**Selecting the strain along [100] under uniaxial stress for a given transverse strain in Ni3Pd3Si2Ge (Pm)**

For Ni3Pd3Si2Ge (Pm), the strain along [100] under uniaxial stress is to be found at which the transverse strain equals 1.2 % within 0.1 %. To this end, a series of calculations is performed in VASP with PBEsol. Runs were possible at -3, -1.5, +1.5 and +3 % only, and the discussion below is confined to these settings.

A first run is made at +3 %, yielding -1.2 %. At -1.5 %, the calculation gives 0.6 %. This setting was selected because the preceding value was too low and because a crystal that is stretched in one direction usually shrinks across it. A straight line through the last two results reaches the target at about -3.0 %. The nearest available setting is -3 %, which gives 1.2 %. This lies within the tolerance, and the search therefore ends after three runs.